Among 9 films with (11-20) faces, the aim is to find a crystal with a surface energy of 1.14 J/m², within 0.04 J/m². Each candidate is calculated in turn, using PBE in GPAW.

Earlier calculations already provide the mean nearest-neighbour distance for every candidate, and these values are collected in the following table.

\begin{tabular}{lrrr}
\hline
candidate & crystal structure & film & mean nearest-neighbour distance (Å) \\
\hline
Al2CS(11-20) & R3m & 13.8 Å & 2.026 \\
MoC(11-20) & WC type & 7.3 Å & 2.115 \\
NaBiTeSe(11-20) & R3m & 4.4 Å & 2.778 \\
In3AsP2(11-20) & P3m1 & 6.4 Å & 2.575 \\
Ge2SnPb(11-20) & P3m1 & 8.9 Å & 2.702 \\
AlIn2AsP2(11-20) & P3m1 & 8.3 Å & 2.475 \\
InHg(11-20) & R-3m & 5.6 Å & 3.101 \\
CdSnS3(11-20) & R-3 & 9.9 Å & 2.479 \\
ZrMoN2(11-20) & P-6m2 & 5.5 Å & 2.096 \\
\hline
\end{tabular}

The choice is guided by earlier results for films with (11-20) faces, where the surface energy is mostly lower when the mean nearest-neighbour distance is larger.

For Ge2SnPb(11-20), the first crystal calculated, the surface energy is 0.48 J/m². This is too low, so the next candidate should have a smaller mean nearest-neighbour distance. The choice is CdSnS3(11-20), whose mean nearest-neighbour distance is 2.479 Å, and it gives 0.26 J/m². Here the rule of thumb fails: CdSnS3(11-20) moves the result away from the target, showing that the mean nearest-neighbour distance alone does not determine it. The workflow continues with another candidate. With the last result too low, ZrMoN2(11-20) is chosen next for its smaller mean nearest-neighbour distance of 2.096 Å. Its calculation gives 0.97 J/m². Since the result lies below the target, a crystal with a smaller mean nearest-neighbour distance is taken next: Al2CS(11-20), at 2.026 Å, which gives 1.14 J/m². This crystal satisfies the target within the tolerance, which ends the search after four runs.